### Finding the biaxial strain in the (0001) plane that gives RbPb2PBr2 (P-6m2) its desired minimum optical phonon frequency

The aim here is to find the biaxial strain in the (0001) plane at which RbPb2PBr2 (P-6m2) attains a minimum optical phonon frequency of 24.6 cm⁻¹, to within 0.6 cm⁻¹. The answer comes from calculations with RPBE, run in SIESTA. Calculations are available only at the following settings: -2, -1, 0, +1 and +2 %.

A first calculation at 0 % yields 29.1 cm⁻¹. The result is too high. To learn which way the value moves, a second calculation is made at -2 %, which returns 35.0 cm⁻¹.

The last step went the wrong way, so the next run is at +1 %, on the other side. It gives 24.9 cm⁻¹. That is close enough to the target of 24.6 cm⁻¹, so the search stops after three runs.